Which of 10 crystals that contain ruthenium has a density of states near the Fermi level of 0.62 states/eV per atom, within 0.03 states/eV per atom? We calculate the density of states near the Fermi level one candidate at a time with rSCAN in VASP. We used structures previously relaxed at the r2SCAN level. The mean atomic mass is already known for each candidate and is listed below.

```
candidate         structure  mean atomic mass (u)
NiRu2                  Immm                    87
Co2RuSi6              P-3m1                    43
NiRuWMo                Pmm2                   110
Ba2NbRuO6            P4/mmm                    56
SrRuO3     cubic perovskite                    47
ZrRuP                 P-62m                    74
Ir5Ru                  C2/m                   177
Al3NiRu2               Cmmm                    57
AlRuBi2O6               R-3                    64
LuRu3B2              P6/mmm                    83
```

In earlier results for crystals that contain ruthenium, candidates with a higher mean atomic mass were mostly those with a higher density of states near the Fermi level. This informs which one we try next.

Our first calculation, for Al3NiRu2, yields 0.23 states/eV per atom. The value is too low, and NiRuWMo, having a higher mean atomic mass of 110 u, is therefore examined. It gives 0.93 states/eV per atom. A linear estimate from the last two points suggests a mean atomic mass near 87 u. Of those left, NiRu2, at 87 u, comes closest and yields 0.93 states/eV per atom. The value is above the target. The next candidate should have a lower mean atomic mass. AlRuBi2O6 has 64 u, and it gives 0.42 states/eV per atom. By a linear estimate the target lies at a mean atomic mass of about 73 u. ZrRuP (74 u) is the nearest candidate left and gives 0.62 states/eV per atom. This crystal is the one we were looking for, and the search ends here after five runs.